This search concerns InAs (zinc blende). We want the thickness of a film with (110) faces at which its minimum direct gap is 0.49 eV, within 0.03 eV. All runs use PBE+D3 in CP2K. The structures used here come from an earlier relaxation with PBEsol, which is another method. The available settings are 6.5, 10.8, 15.1 and 19.4 Å. No other values can be used.

The first run is at 10.8 Å. It gives 0.67 eV. This is too high. One run does not show which way to go. So we make a second run at 15.1 Å. It gives 0.49 eV. This lies within the tolerance. The search took two runs.